# How to set the strain along [111] under uniaxial stress so that SiSn (zinc blende) reaches a chosen density

At what strain along [111] under uniaxial stress does SiSn (zinc blende) reach a density of 4.391 g/cm³, to within 0.006 g/cm³? Calculations with PBE in GPAW can settle this. You can't pick an arbitrary value here. Runs are possible only at -1, 0, +1 and +2 %.

At +1 % the result is 4.345 g/cm³. At this point the result is too low. The physics helps here: stretching a crystal usually lowers its density. So -1 % is the sensible next step, and it returns 4.402 g/cm³. With the target bracketed by -1 % and +1 %, the next step is 0 %, which gives 4.373 g/cm³. Neither -1 % nor 0 % is within the tolerance, although the target of 4.391 g/cm³ sits between their results and no setting lies between them. The closest result belongs to -1 %: 4.402 g/cm³. A linear estimate places the target at about -0.6 %.